A target bulk modulus sought within crystals that contain strontium

Which of 10 crystals that contain strontium has a bulk modulus of 17.92 GPa, to within 4.00 GPa? Candidates are calculated one after another with PET-MAD-S 1.6 in UPET. For each candidate, the mean nearest-neighbour distance is available from earlier work and appears in the table below.

| candidate | structure | mean nearest-neighbour distance (Å) |
|---|---|---|
| LiSrH3 | cubic perovskite | 2.058 |
| Sr2AsBr | R-3m | 3.140 |
| SrMg2Sb2 | P-3m1 | 2.977 |
| K5Sr2Sb3 | I4/mmm | 3.547 |
| Sr2VAlO6 | P4/mmm | 2.019 |
| SrPd2GeAs | I4mm | 2.691 |
| Sr4H7F | P-43m | 2.518 |
| Sr4AlSbO8 | C2/m | 2.102 |
| NaSr2SiCl | P4mm | 2.963 |
| BaSrHgAs2 | P3m1 | 3.029 |

Previous results for crystals that contain strontium suggest that the bulk modulus is mostly lower when the mean nearest-neighbour distance is larger, and the candidates are chosen accordingly.

1. For the first candidate, SrMg2Sb2, the calculation yields 37.72 GPa.
2. Too high, so Sr2AsBr is tried next, with a larger mean nearest-neighbour distance of 3.140 Å. Its result is 30.20 GPa.
3. The straight line defined by the last two results meets the target at a mean nearest-neighbour distance of approximately 3.406 Å. The next calculation is therefore for K5Sr2Sb3, whose mean nearest-neighbour distance of 3.547 Å is the closest available, and it gives 17.52 GPa.

This crystal therefore meets the target of 17.92 GPa within the tolerance and is the one sought.